Finding the number of layers for a target work function in NbSe2 (P6_3/mmc)

At which number of layers does the work function of NbSe2 (P6_3/mmc) come to 5.509 eV? The answer is found by calculations with PBE in GPAW. A deviation of up to 0.005 eV is accepted. Before these calculations, the structures had been relaxed with PBE+D3(BJ). Only the settings 1, 2, 3 and 5 layers are available for runs.

The search starts at 3 layers. The result is 5.606 eV.

The result lies above the target. The direction of change is not yet known. The next run, at 1 layer, gives 5.511 eV.

The result matches the target of 5.509 eV within the tolerance. No further runs are needed.